### A crystal with a target change in volume per atom from a set of cadmium-doped crystals

Which of 11 cadmium-doped crystals has a change in volume per atom of 2.311 % within 0.100 % is determined by r2SCAN calculations in the unnamed plane-wave code, one candidate at a time.

The table lists the distance to the site's neighbours of the candidates, taken from earlier calculations.

| candidate | crystal structure | defect | mean distance to neighbours (Å) |
|---|---|---|---|
| Al2In2AsP3 | Pmm2 | Cd-doped, cell of 32 atoms | 2.56 |
| TiAl | P4/mmm | Cd-doped, cell of 32 atoms | 2.89 |
| Sc3GaO6 | R-3 | Cd-doped, cell of 40 atoms | 2.22 |
| AlAgO2 | R-3m | Cd-doped, cell of 28 atoms | 2.21 |
| ScGaInSb3 | I4mm | Cd-doped, cell of 30 atoms | 3.01 |
| Al3GaO6 | Cm | Cd-doped, cell of 40 atoms | 2.06 |
| SnO2 | Pbcn | Cd-doped, cell of 24 atoms | 2.17 |
| MnAl | P4/mmm | Cd-doped, cell of 32 atoms | 2.74 |
| PtSi | Pnma | Cd-doped, cell of 32 atoms | 2.76 |
| ZnCu2SiS4 | Pmn2_1 | Cd-doped, cell of 32 atoms | 2.52 |
| LiNb3O8 | Cmcm | Cd-doped, cell of 48 atoms | 2.04 |

In cadmium-doped crystals, earlier results link a larger distance to the site's neighbours mostly to a smaller change in volume per atom. This trend guides which candidate comes next.

We start with Cd-doped SnO2, which gives 1.571 %. Too low, so we move to a smaller distance to the site's neighbours: Cd-doped LiNb3O8, with 2.04 Å, gives 2.249 %. With the target of 2.311 % met within tolerance, this crystal ends the search. In total, two runs were made.